This search looked among 14 crystals that contain antimony for one with a Young's modulus of 230 GPa, within 8 GPa. Candidates were calculated one after another using PBEsol in VASP.

The volume per atom of each candidate was known from earlier calculations and is listed below.

| candidate | structure | volume per atom (Å³) |
|---|---|---|
| Al2Ga2Sb3As | P-4m2 | 27.5 |
| MgZn2Al3Sb3Te3 | Cm | 29.5 |
| AlGa2SbP2 | P3m1 | 22.9 |
| Al2GaSb3 | Imm2 | 29.1 |
| TiNiSb | half-Heusler | 16.9 |
| Mg4Ag4SbAs3 | P-43m | 20.5 |
| Al6Sb2As3P | P31m | 24.4 |
| AlIn3Sb2As2 | C2 | 29.8 |
| Na6BiSb | P-6m2 | 29.6 |
| NaSbSe2 | R-3m | 25.3 |
| V3Sb | Pm-3n | 14.5 |
| KSnSb | P6_3mc | 35.9 |
| Nb4Fe4SbAs3 | P-43m | 15.4 |
| Mg3Sb2 | C2/m | 25.8 |

Candidates were chosen using a trend seen in earlier results for crystals that contain antimony, where a larger volume per atom mostly came with a lower Young's modulus.

1. Mg3Sb2 was taken as the first candidate. Its Young's modulus was 50 GPa.
2. This was too low, so a crystal with a smaller volume per atom came next: V3Sb, with a volume per atom of 14.5 Å³. It gave 230 GPa.

The target of 230 GPa was met by V3Sb, at 230 GPa, after two runs.